The pressure at which the volume per atom of TaSi4Ge2C3 (P3m1) reaches 14.49 Å³, within 0.01 Å³, was determined from GFN1-xTB calculations performed with tblite 0.8.0. No runs are possible at settings other than 0, 0.5, 1 and 2 GPa.

A value of 14.44 Å³ resulted from the initial run at 1 GPa. The value obtained so far was too low. Since pressure lowers the volume per atom, the search moved to 0 GPa, which gave 14.55 Å³. A linear estimate based on the last two results places the target near 0.55 GPa. The closest available setting is 0.5 GPa, at which 14.49 Å³ was obtained. This is within the tolerance, and the search was therefore ended.